Here 13 crystals of space group P3m1 are checked one at a time for a band gap of 1.048 eV, to within 0.100 eV, using GLLB-SC in GPAW 26.7.0. Relaxation of the structures was done separately, with PBEsol. The mean atomic mass of every candidate is already known and listed below.

| candidate | mean atomic mass (u) |
|---|---|
| Cd2HgSeS2 | 94.8 |
| SrZnCdAs2 | 83.1 |
| Al3InN4 | 31.5 |
| MgZn2CdSe4 | 72.9 |
| Zn2HgTe3 | 119.0 |
| ZnBeCd4Te4Se2 | 99.4 |
| Ca2AsCl | 47.6 |
| Al3AsP2 | 36.3 |
| LiAg2BrCl2 | 62.2 |
| Al2GaAs3 | 58.1 |
| MgZnCd2S4 | 55.3 |
| Zn3Se2S | 64.4 |
| MgZnTeSe | 74.1 |

Among crystals of space group P3m1, a higher mean atomic mass has mostly gone with a smaller band gap in earlier results. That guides the choice here.

The search opens with Al3AsP2, whose band gap is 2.396 eV. The last result sits above the target. Next comes Zn3Se2S, with its higher mean atomic mass of 64.4 u, and it gives 2.539 eV. With Zn3Se2S the result moved further from the target, so the mean atomic mass is only a rough guide. We continue. Since the result is too high, we turn to ZnBeCd4Te4Se2, which has a higher mean atomic mass (99.4 u). It gives 1.036 eV. The search ends with ZnBeCd4Te4Se2, at 1.036 eV, after three runs.